At which biaxial strain in the (0001) plane does the minimum direct gap of GaInSbP (P3m1) reach 0.330 eV? We allow a tolerance of 0.008 eV and find the answer with r2SCAN+D3(BJ) calculations in GPAW. Before we look for an answer, keep in mind that calculations can only be run at a fixed set of settings, namely -0.5, 0, +0.5 and +1 %.

The first run, at 0 %, gives 0.390 eV. This is too high. From one run alone we cannot tell which way to move, so a second run is made at +1 %. It gives 0.313 eV. The target lies between the results at 0 % and +1 %, so the next run is at +0.5 %, which lies between them. It gives 0.353 eV. The search stops here with no match. A straight line between the results for +0.5 % and +1 % reaches 0.330 eV at about +0.79 %, but those two neighbouring settings are the nearest we can use, and neither result is within the tolerance. The closer one is +1 %, at 0.313 eV.